At which biaxial strain in the (001) plane does the volume per atom of Co2PtSnO4 (C2/m) come to 10.669 Å³, within 0.010 Å³? Calculations with PET-OMAD-S in UPET are used to answer this. Results can be obtained for -0.8, 0, +0.8 and +1.6 %, and for no setting in between or beyond.

The search begins at 0 %, which gives 10.760 Å³. The value so far is too high. Since stretching a crystal usually gives it more volume, the next setting is −0.8 %, which gives 10.669 Å³. This is within the tolerance, and the search ends here.